Target: a density of 3.440 g/cm³ ± 0.020 g/cm³ for Al4SbAsP2 (Pmm2), by adjusting the pressure. Calculations: LDA+SOC, VASP 6.6.1. Only the settings 0, 2, 4 and 8 GPa are available for runs.

The search begins at 0 GPa, with a result of 3.358 g/cm³. So far the result is too low. It is known that pressure raises the density, so 2 GPa is the next setting to try. It gives 3.444 g/cm³. With this result inside the tolerance, the search is complete. The runs suggest, by interpolation, that exactly 3.440 g/cm³ lies at about 1.91 GPa.